Which of 12 crystals of four elements had a maximum zone-centre phonon frequency without LO shift of 262.33 cm⁻¹, within 20.00 cm⁻¹? To find out, we calculated the maximum zone-centre phonon frequency without LO shift of one candidate at a time, using PET-OMat-S+D3(BJ) in UPET 0.3.1.

Before starting, we collected the known mean atomic mass of each candidate in a table.

| candidate | mean atomic mass (u) |
|---|---|
| Bi2Sb2Te5Se (P2/m) | 137.85 |
| Ti2NbVO8 (Cm) | 30.63 |
| YAlGa2N4 (Pm) | 38.92 |
| AlIn4Sb2P3 (Cm) | 82.27 |
| WMoTe2S2 (P3m1) | 99.85 |
| Y2ScAlN4 (C2/m) | 38.22 |
| Re3Te2Se2Br (P-1) | 131.46 |
| Sc6AlInN8 (C2/m) | 32.72 |
| Sc2Al2InN5 (R-3m) | 32.87 |
| GaIn3TeSe3 (P3m1) | 97.34 |
| RbYTeO (Pmm2) | 79.49 |
| Al8Te2Se3S3 (Cm) | 50.26 |

Among crystals of four elements, a higher mean atomic mass had mostly gone together with a lower maximum zone-centre phonon frequency without LO shift in earlier results. This pattern helped us decide which candidate to try.

As the first candidate we took RbYTeO. The result was 389.47 cm⁻¹.

Too high. We moved to a crystal with a higher mean atomic mass and chose WMoTe2S2, at 99.85 u. Its result was 426.11 cm⁻¹.

The result for WMoTe2S2 moved away from the target, against the rule of thumb. So the mean atomic mass was not all that mattered. We continued the search. Since the value was too high, the next candidate needed a higher mean atomic mass. We took Re3Te2Se2Br (131.46 u), which gave 273.32 cm⁻¹.

That was close enough: Re3Te2Se2Br gave 273.32 cm⁻¹. We needed three runs to find it.